The question is at which share of Ga replaced by In the lattice parameter c of AlGa4Sb5 (Cm) comes to 17.8864 Å, within 0.0500 Å. It is settled by r2SCAN calculations run in VASP. Calculations are available at 0, 37.5, 62.5, 75 and 100 % and at no other settings.

First run at 62.5 % gives 18.4908 Å. That is too high, and one run does not show which way to go, so a second run is made at 75 %. It gives 18.6157 Å.

Drawing a straight line through the last two results puts the target near 2 %. Next run at 0 %, the nearest available, gives 17.8659 Å. The search ends with this run, as the result lies within the tolerance.